The task is to find, among 15 crystals that contain scandium, a crystal whose Young's modulus is 66.8 GPa, to within 9.0 GPa. Each candidate is calculated in turn with SevenNet-l3i5 in SevenNet.

For each candidate, the volume per atom is known from earlier calculations:

| candidate | volume per atom (Å³) |
|---|---|
| ScInO3 (cubic perovskite) | 13.464 |
| Y2Sc6AlGaN10 (P1) | 11.854 |
| Y2ScInN4 (R3m) | 13.573 |
| ScInN2 (Pmm2) | 12.347 |
| YSc2N3 (P-3m1) | 12.608 |
| Sc4InN5 (C2/m) | 11.820 |
| Y2Sc2GaN5 (R3m) | 12.495 |
| Sc2InN3 (P-3m1) | 12.033 |
| ScTaGe4 (F222) | 17.433 |
| Sc4AlGa3O12 (R3) | 10.840 |
| ScAlGaInS6 (R3) | 20.042 |
| ScGa3Cu4O8 (P-3m1) | 11.769 |
| Sc2GaInS6 (R3) | 21.173 |
| Sc3AgAs2Se2 (P-4m2) | 28.724 |
| Mg2Sc2AlGaO8 (Pm) | 11.329 |

Earlier results for crystals that contain scandium show that those with a larger volume per atom mostly have a lower Young's modulus, and this guides the choice of candidates.

For the first candidate, Y2Sc2GaN5, the Young's modulus is 231.9 GPa. This is too high, so a crystal with a larger volume per atom comes next: ScAlGaInS6, with 20.042 Å³. It gives 77.3 GPa. Joining the last two results with a straight line points to a volume per atom near 20.555 Å³. The closest remaining candidate is Sc2GaInS6, at 21.173 Å³, which yields 62.5 GPa. This matches the target within the tolerance, so this crystal is the one we were looking for.